**Tuning the mean nearest-neighbour distance of MgPbTeSe (P3m1) by pressure**

I sought the pressure at which the mean nearest-neighbour distance of MgPbTeSe (P3m1) comes to 2.6820 Å with a tolerance of 0.0050 Å, running revTPSS calculations in VASP 6.6.1 at several settings. The available data are limited to the settings 0, 1.5, 3 and 4.5 GPa.

The first run, at 0 GPa, gives 2.7814 Å. The value so far is too high. Since pressure usually brings the atoms closer together, I move to 1.5 GPa, which gives 2.7432 Å. A straight line through the last two runs reaches the target at about 3.9 GPa. The nearest available setting is 4.5 GPa, and there I obtain 2.6855 Å. This lies within the tolerance of the target, so I end the search here, after three runs.